# Films that contain zinc with a prescribed ionisation energy

Among 15 films that contain zinc, the one sought has an ionisation energy of 7.00 eV, allowing 0.10 eV. Its ionisation energy is obtained candidate by candidate with HSE06@PBE in GPAW. Relaxed structures served as input, obtained beforehand with PBEsol.

Known values of the band gap from earlier calculations are collected for all candidates here.

```
candidate             crystal structure                    film  band gap (eV)
ZnP2(001)                      P4_12_12                  18.4 Å           2.13
MgZnSe2(11-20)                      R3m                   4.1 Å           3.68
ZnF2(110)                        rutile                  13.3 Å           5.53
CdZnS2(11-20)                       R3m                   7.9 Å           3.04
Zn5Se3O2(110)                         –  10 Å, O at the surface           1.37
SrZnCdAs2(11-20)                   P3m1                   6.5 Å           1.00
Na2Zn2S3(010)                    P2_1/c                   3.5 Å           3.65
MgZnCd2S4(11-20)                   P3m1                   4.0 Å           3.82
ZnS(11-20)                       P6_3mc                   7.6 Å           3.86
ZnTe(10-10)                    wurtzite                  14.8 Å           2.48
Zn2TeSe(11-20)                      R3m                   8.3 Å           2.62
Zn2HgTe2Se(100)                    Imm2                   8.6 Å           1.94
ZnSnP2(110)                       I-42d                   6.0 Å           0.68
MgZn5O6(10-10)                     P31m                  14.6 Å           3.15
Zn5Si5Se2C5S3(11-20)                  –  8 Å, Se at the surface           1.70
```

Earlier results for films that contain zinc show that those with a larger band gap mostly have a higher ionisation energy. This guides the choice among the candidates.

For ZnTe(10-10), the first candidate, the calculation gives 5.59 eV.

Since the result falls short of the target, MgZnCd2S4(11-20) follows, its band gap being larger at 3.82 eV. The result is 7.07 eV.

With this result, the crystal sought has been found, and the search stops after two runs.